Among 13 films with (001) faces that contain silicon, which one reaches a work function of 4.220 eV, within 0.040 eV? Candidates are calculated one by one with PBEsol in Quantum ESPRESSO. For each candidate, the mean nearest-neighbour distance is available from earlier calculations:

| candidate | crystal structure | film | mean nearest-neighbour distance (Å) |
|---|---|---|---|
| CoSi(001) | P2_13 | 8.8 Å | 2.286 |
| Ta2WSi6(001) | C222 | 6.5 Å | 2.561 |
| ScSi(001) | Cmcm | 7.3 Å | 2.551 |
| BaCaSi2(001) | – | 8 Å, Ba at the surface | 2.728 |
| HfTa2Si6(001) | C222 | 6.6 Å | 2.577 |
| Ti4VSi3(001) | – | 10 Å, V at the surface | 2.474 |
| MnSi(001) | P2_13 | 9.0 Å | 2.310 |
| CrMoSi2(001) | P2_1 | 9.4 Å | 2.400 |
| PtSi(001) | Pnma | 8.9 Å | 2.397 |
| WMo2Si2Ge4(001) | C2/m | 12.5 Å | 2.592 |
| WMo2Si6(001) | C222 | 19.7 Å | 2.517 |
| NiSi(001) | Pnma | 11.1 Å | 2.260 |
| LaNiSi2(001) | Cmcm | 4.1 Å | 2.466 |

Going by earlier results for films with (001) faces that contain silicon, those with a larger mean nearest-neighbour distance mostly have a smaller work function. This guides which one to try.

First up is LaNiSi2(001), which gives 3.707 eV. That is too low, so a crystal with a smaller mean nearest-neighbour distance comes next: PtSi(001), whose mean nearest-neighbour distance is 2.397 Å. It gives 4.854 eV. A straight line through the last two results puts the target at a mean nearest-neighbour distance of about 2.435 Å. Of those left, CrMoSi2(001) comes nearest (2.400 Å), and it gives 4.221 eV. This crystal matches 4.220 eV within tolerance, which ends the search.